At which biaxial strain in the (100) plane does the mean nearest-neighbour distance of Ir3WO8 (C2/m) reach 1.9631 Å, within 0.0006 Å? Calculations with PET-MAD-S 1.6 in UPET 0.3.1 answer this. Runs could be performed at -1.5, -0.75, 0, +0.75 and +1.5 % and at no other settings.

Starting at 0 %, the value obtained is 1.9660 Å. The value so far was too high. Since stretching a crystal usually moves its atoms apart, the next run moved to -1.5 %, which gave 1.9597 Å. A straight line through the last two runs reaches the target at about -0.69 %. The nearest available setting is -0.75 %, which gives 1.9631 Å. Since this is within the tolerance of the target value, the search was complete after three runs.